# Finding the pressure that gives Si5SnC6 (P3m1) the wanted maximum zone-centre phonon frequency without LO shift

Using PET-OMat-S in UPET, we look for the pressure at which the maximum zone-centre phonon frequency without LO shift of Si5SnC6 (P3m1) equals 928 cm⁻¹ to within 1 cm⁻¹. Keep in mind that calculations are available only at 0, 1.5, 3, 4.5 and 6 GPa, so the answer has to be one of these settings.

Starting at 0 GPa, we find 906 cm⁻¹. A value that is too low at an extreme setting leaves only one direction open. Accordingly, 1.5 GPa was examined next, and it gave 913 cm⁻¹. Drawing a straight line through the last two results, we expect the target at about 4.7 GPa. The nearest setting we can use is 4.5 GPa, and it gives 928 cm⁻¹. The result lies within the tolerance, and we are done.